Finding a crystal with a wanted minimum direct gap among crystals of four elements

Using PBE in VASP, we will calculate the minimum direct gap of 9 crystals of four elements one by one until we find one at 6.33 eV, allowing a deviation of 0.20 eV.

Since the mean nearest-neighbour distance of each candidate was calculated earlier, we can list it right away:

\begin{tabular}{lrr}
\hline
candidate & structure & mean nearest-neighbour distance (Å) \\
\hline
LaSc2BiO6 & P-3m1 & 2.1462 \\
CaLiGaF6 & P-31c & 1.9830 \\
CaLiInF6 & P-31c & 2.1052 \\
Na3TaNb2O9 & P-3m1 & 2.1503 \\
Cs2Mg3SeN2 & P6/mmm & 2.5570 \\
CaLiAlF6 & P-31c & 1.9073 \\
HfSiGeN4 & Pm & 1.8207 \\
YSc8InN10 & P-1 & 2.2296 \\
Cd8Te3SeS4 & P3m1 & 2.6319 \\
\hline
\end{tabular}

Since earlier results for crystals of four elements show that a larger mean nearest-neighbour distance mostly comes with a smaller minimum direct gap, the mean nearest-neighbour distance gives us a hint about where to look. First on the list is CaLiInF6, which gives a minimum direct gap of 5.44 eV. Because the result is too low, we choose CaLiGaF6, whose mean nearest-neighbour distance of 1.9830 Å is smaller. Its result is 6.40 eV. This is the crystal we were looking for, so the search is finished.